Our goal here: a volume per atom of 11.69 Å³ for ZrHfAl4C5 (R3m), within 0.03 Å³, by choosing the right biaxial strain in the (11-20) plane. All runs are done with PBE in the unnamed code. The settings we are able to run are -3, -2, -1 and 0 %, and no others.

We start at 0 % and get 12.04 Å³. The result so far is too high. Since stretching a crystal usually gives it more volume, the next run uses -1 %, which gives 11.86 Å³. From the last two runs, a linear estimate puts the target at roughly -1.9 %. We run at -2 %, as close as we can get, and obtain 11.69 Å³. This is within the tolerance of the target, so the search stops here.